Identification of a crystal with a given band gap among crystals with the zinc-blende structure

The question considered here is which of 8 crystals with the zinc-blende structure has a band gap of 0.652 eV, within 0.060 eV. The band gap is calculated for one candidate at a time with LDA (VWN) in FLEUR MaX-R8.1. The crystal structures had previously been relaxed with PBE, and these calculations were made on the relaxed structures. Each candidate is listed below with its mean atomic mass, a quantity already known:

| candidate | mean atomic mass (u) |
|---|---|
| BeO | 12.51 |
| SnC | 65.36 |
| ZnTe | 96.49 |
| GaAs | 72.32 |
| SiC | 20.05 |
| GaSb | 95.74 |
| GaP | 50.35 |
| GaN | 41.87 |

The selection is guided by a trend found earlier for crystals with the zinc-blende structure: those with a higher mean atomic mass tend to have a smaller band gap. GaAs is calculated first and gives 0.000 eV. As the result falls short of the target, the next candidate should have a lower mean atomic mass. SnC, with 65.36 u, gives 0.638 eV. This crystal is the one sought, and the search concludes after two runs.